### Si3N4 (P6_3/m): the biaxial strain in the (0001) plane required for a given mean nearest-neighbour distance

For Si3N4 (P6_3/m), the biaxial strain in the (0001) plane was sought at which the mean nearest-neighbour distance equals 1.7131 Å, within 0.0020 Å. The answer was obtained from PBEsol calculations in VASP 6.6.1. Runs can only be carried out at the following settings: -2, -1, 0, +1 and +2 %.

The search was started at 0 %, where 1.7366 Å was obtained.
It is known that stretching a crystal usually moves its atoms apart. With the current value too high, the search was therefore moved to -1 %, where 1.7251 Å was found.
By a linear estimate through the last two runs, about -2.0 % would be needed. At -2 %, the nearest setting available, 1.7140 Å was obtained.
This agrees with the target of 1.7131 Å within the tolerance. In total, three runs were made.